## Screening crystals of space group R3m that contain arsenic by Fermi velocity

Which of 9 crystals of space group R3m that contain arsenic has a Fermi velocity of 6.486 ×10⁵ m/s, within 0.100 ×10⁵ m/s? We calculate the Fermi velocity for one candidate at a time, with r2SCAN in VASP 6.6.1. PBE provides the relaxed structures. The calculations here start from them. The table gives the known mean atomic mass of each candidate.

```
candidate  mean atomic mass (u)
MgRuAs2                   68.80
ZnPtAs2                  102.58
In2AsN                    79.64
HgPtAs2                  136.38
MgIrAs2                   91.59
NiAgAsBr                  80.35
CdPtAs2                  114.33
MgPtAs2                   92.31
Hg2AsF                   123.78
```

Earlier results for crystals of space group R3m that contain arsenic show that those with a higher mean atomic mass mostly have a higher Fermi velocity. We use this to guide the choice. In2AsN goes first. It gives 3.701 ×10⁵ m/s. We need a higher value, so we move to a higher mean atomic mass. HgPtAs2 has 136.38 u and gives 6.467 ×10⁵ m/s. This crystal fits the target of 6.486 ×10⁵ m/s. We end the search here.